**Finding the strain along [001] under uniaxial stress that gives TiO2 (Pnma) a target density**

We look for the strain along [001] under uniaxial stress that brings the density of TiO2 (Pnma) to 3.78 g/cm³, with a tolerance of 0.01 g/cm³. Each run uses PET-OMat-S in UPET. For this task, you pick your runs from -2.4, -1.2, 0, +1.2 and +2.4 % and from nothing else.

At 0 %, the first calculation yields 3.75 g/cm³.
So far the result is too low. We know that stretching a crystal usually lowers its density. This tells us which side to search, and the next run uses -2.4 %, which gives 3.81 g/cm³.
Drawing a straight line through the last two results puts the target near -1.2 %. The run at -1.2 %, the nearest setting, gives 3.78 g/cm³.
The value is within the tolerance, and the search ends after three runs.

The following table gathers the runs described above, in the order in which they ran.

| strain (%) | density (g/cm³) |
|---|---|
| 0 | 3.75 |
| -2.4 | 3.81 |
| -1.2 | 3.78 |